Question: at which pressure does the refractive index at 589 nm of SnS2 (P6_3mc) reach 2.940, within 0.020? Calculations with r2SCAN+D3(BJ) (shifted to the DD-RSH-CAM gap) in VASP are used to find out. The available settings are 0, 2, 4, 6 and 8 GPa, and no others can be run.

Run 1, at 0 GPa, yields 2.731.

Too low on the first run, which already used an extreme setting. The remaining choices all lie on one side. Trying 2 GPa: 2.861.

The last two runs, joined by a straight line, put the target near 3.2 GPa. Next is 4 GPa, the nearest available, with 2.951.

This meets the target of 2.940. Search ends.